Among 12 crystals that contain zinc, we looked for a longitudinal speed of sound of 5.365 km/s to within 0.090 km/s, calculating one candidate at a time with PET-OMAD-S in UPET.

Each candidate's volume per atom had been calculated earlier. These values are given below.

```
candidate      structure  volume per atom (Å³)
ZrZn           CsCl type                17.828
ZnCd3S4            P-4m2                23.254
Zn4TeSe2S           Amm2                22.920
MgZn5Te6            Pmm2                28.844
SrCaZnN2            Cmcm                17.145
MgZn3Hg2Se6           Cm                24.987
ZnCdC2O6             R-3                10.331
Zn2CdSe2S             Cm                22.975
Mg2ZnCd2HgTe6         P1                32.887
ZnIn                C2/m                20.285
ZnCd4SeS4             Cm                24.121
Zn2HgS3             P3m1                21.095
```

Earlier results for crystals that contain zinc showed that those with a larger volume per atom mostly have a lower longitudinal speed of sound. This guided the choice of candidates.

For ZnCd3S4, the first candidate, the result was 4.368 km/s. The value was below the target. We moved to a smaller volume per atom and took SrCaZnN2 (17.145 Å³), which gave 5.412 km/s. The result was within the tolerance, and the search ended with this crystal.